### Zr4N3 (R3m): adjusting biaxial strain in the (0001) plane to reach a target strain normal to the plane

We look for the biaxial strain in the (0001) plane that brings the strain normal to the plane of Zr4N3 (R3m) to 0.8 %, within 0.1 %, calculating each setting with PBEsol in VASP 6.6.1. The settings available for the runs are -1.6, -0.8, +0.8 and +1.6 %, and no others.

Run one is at -0.8 %. It gives 0.5 %.

The value so far is too low. Since a crystal that is stretched in a plane usually gets thinner across it, we move to -1.6 %, which gives 1.0 %.

Neither -1.6 % nor -0.8 % gives a result within the tolerance, although the target of 0.8 % lies between them and they are neighbours. The better of the two is -1.6 % with 1.0 %. A straight line through both results crosses the target near -1.28 %.